The question is which of 12 crystals of space group P-43m has a longitudinal speed of sound of 4.30 km/s, within 0.20 km/s. We calculate the longitudinal speed of sound with PET-OMat-S in UPET 0.3.1, one candidate at a time. Each candidate's volume per atom is already known from earlier calculations, and the table shows them.

| candidate | volume per atom (Å³) |
|---|---|
| Zr3HfPt4Ge4 | 19.83 |
| Si5C3 | 12.70 |
| GaAl3N4 | 10.92 |
| Zr3TiCo4Sb4 | 18.48 |
| PdPtSi | 15.70 |
| Mg4TeSe3 | 28.73 |
| V4Co4Si3Sn | 14.01 |
| Mo3SiC4 | 12.34 |
| Si4Ge3Sn | 23.39 |
| Ge5C3 | 14.71 |
| Ta3SiC4 | 13.31 |
| Hg4TeSe3 | 32.32 |

Earlier results for crystals of space group P-43m show that those with a larger volume per atom mostly have a lower longitudinal speed of sound. That gives us a way to choose the next candidate.

So we try Mo3SiC4 first, and the longitudinal speed of sound is 6.72 km/s. We're over the target, so the next candidate should have a larger volume per atom. Zr3TiCo4Sb4 has 18.48 Å³, and it comes out at 5.51 km/s. The linear estimate says a volume per atom of about 24.62 Å³. The best match left is Si4Ge3Sn, with 23.39 Å³, and it comes out at 5.66 km/s. Against what the rule of thumb suggests, Si4Ge3Sn takes us further from the target, which shows the volume per atom isn't the whole story. Since that's too high, we look for a larger volume per atom. For Mg4TeSe3 the volume per atom is 28.73 Å³, and the result is 4.26 km/s. This is close enough to the target of 4.30 km/s, so the search can stop with this crystal.